Crystals of space group Cm: screening for a target band gap

We search 12 crystals of space group Cm for one with a band gap of 0.4 eV, within 0.1 eV, and calculate the band gap with LDA in CP2K for one candidate at a time.

The following table gives the known mean atomic mass for each candidate.

\begin{tabular}{lr}
\hline
candidate & mean atomic mass (u) \\
\hline
Mo4Te4Se3S & 96.9 \\
ScAl4GaIn2N8 & 35.3 \\
ZnCdBr2Cl2 & 68.1 \\
MgZn2SnO4 & 42.2 \\
Cu2GeS3 & 49.3 \\
Ga3InO6 & 42.0 \\
Mo3Se2S4 & 63.8 \\
AlInB2N4 & 27.4 \\
Cd3Hg3SeS5 & 98.2 \\
Ga3In3SbAs5 & 87.5 \\
Sc4Te3Se3 & 80.0 \\
Sn4Se5S3 & 80.5 \\
\hline
\end{tabular}

Among crystals of space group Cm, a higher mean atomic mass mostly goes with a smaller band gap, according to earlier results. The search uses this to pick candidates. The first candidate is ZnCdBr2Cl2, and its band gap comes out at 2.9 eV. Too high. We therefore turn to Cd3Hg3SeS5, whose mean atomic mass is higher at 98.2 u, and obtain 0.0 eV. A linear estimate from the last two results suggests a mean atomic mass of roughly 94.0 u. The closest remaining candidate is Mo4Te4Se3S, with 96.9 u, whose calculation yielded 0.4 eV. With this result the crystal matches 0.4 eV, and the search stops after three runs.